Finding a crystal with the required minimum direct gap among crystals of four elements

Find which of 12 crystals of four elements has a minimum direct gap within 0.100 eV of 0.597 eV. Each candidate is calculated in turn, using LDA in SIESTA. Structural relaxation had been carried out beforehand with HSE06. Each candidate's mean atomic mass is already available and is listed here.

| candidate | mean atomic mass (u) |
|---|---|
| Sr2HfTiO6 (I4/m) | 49.76 |
| Sc3Al3WO12 (R3) | 31.14 |
| Sc3In3WO12 (R3) | 45.01 |
| Al4HgAs4Se (R3m) | 68.72 |
| Ba2ZrHfO6 (P4/mmm) | 64.04 |
| MgSnSbP (I2_12_12_1) | 73.94 |
| ScHfTaO6 (P4_2nm) | 55.60 |
| Li2AlGaSe4 (I-4) | 53.31 |
| Zn2Cd2SeS3 (R3m) | 66.34 |
| RbGaSbH (P3m1) | 69.49 |
| ZnAlNO (Pmc2_1) | 30.59 |
| MgAlNO (Pmc2_1) | 20.32 |

Earlier results suggest that, for crystals of four elements, a higher mean atomic mass usually comes with a smaller minimum direct gap, so we choose accordingly.

We begin with MgAlNO, which gives 3.315 eV. Above target, so the next candidate has a higher mean atomic mass. This is Ba2ZrHfO6, at 64.04 u, giving 3.373 eV. Contrary to the rule of thumb, Ba2ZrHfO6 took the result further from the target. The mean atomic mass alone does not decide the matter, and we go on. Since the value exceeds the target, we choose a higher mean atomic mass: MgSnSbP (73.94 u), which gives 0.374 eV. A straight line through the last two results puts the target at a mean atomic mass of about 73.20 u. Of those left, RbGaSbH is nearest (69.49 u) and gives 0.537 eV. That is close enough to the target, so this crystal is the answer.